The band gap of crystals of space group P3m1 and the selection of a candidate

The question was which of 12 crystals of space group P3m1 had a band gap of 0.6 eV, within 0.1 eV. The band gap was calculated with G0W0@HSE06 in VASP, one candidate at a time. Relaxation of the crystal structures had been carried out earlier, with r2SCAN.

For every candidate, the mean atomic mass had been known beforehand. The values are given below.

```
candidate,mean atomic mass (u)
AlInAsP,62
AlGa7N8,39
ZnCd3Se4,90
MgCd2O3,50
MgSnPbSe3,98
MgTiN2,25
MgZrN2,36
ZnCd3Te4,114
MgZn2O3,34
MgSnPbTe3,122
ZnCd3S4,66
Zn2BeSeS2,47
```

In choosing among the candidates, use was made of earlier results for crystals of space group P3m1: those with a higher mean atomic mass had mostly shown a smaller band gap. For ZnCd3Te4, the first candidate, the band gap was 1.9 eV. Since the result was too high, the search moved to MgSnPbTe3, a crystal with a higher mean atomic mass of 122 u. Its value was 0.5 eV. It was thus the crystal that had been looked for, with a result matching the target of 0.6 eV.